The aim here is to find the strain along [11-20] under uniaxial stress at which the band gap of Se (P3_121) reaches 1.20 eV, within 0.01 eV. This is done with calculations using MS2 in GPAW. A separate method, r2SCAN+D3(BJ), was used to relax the crystal structures before these calculations were made. No settings other than 0, +1.5, +3 and +4.5 % can be used in the calculations.

A first run is made at +1.5 %, and it gives 1.23 eV.

So far the value is too high, and one run cannot tell which way to go. The second run, at +4.5 %, gives 1.30 eV.

Drawing a straight line through the last two results puts the target at about +0.2 %. The closest available setting is 0 %, and there the value is 1.21 eV.

The result is within the tolerance, so the search is complete after three runs.

Below, the runs are shown together in one table, in the same order as they were carried out.

| strain (%) | band gap (eV) |
|---|---|
| 1.5 | 1.23 |
| 4.5 | 1.30 |
| 0 | 1.21 |